The task is to find the share of Ge replaced by Sb giving GeTe (sheet) a maximum gap near the Fermi level of 0.312 eV, to within 0.030 eV. Runs are done with r2SCAN in VASP. Relaxation of the structures was done earlier, with PBE. The available settings are limited to 0, 5.56, 12.5 and 25 %.

The first result, at 12.5 %, is 0.522 eV.

Too high. One point gives no direction, so the second run is at 25 %, giving 0.306 eV.

The target, 0.312 eV, is met within tolerance. Search complete.

Between the runs, linear interpolation places exactly 0.312 eV at about 24.65 %.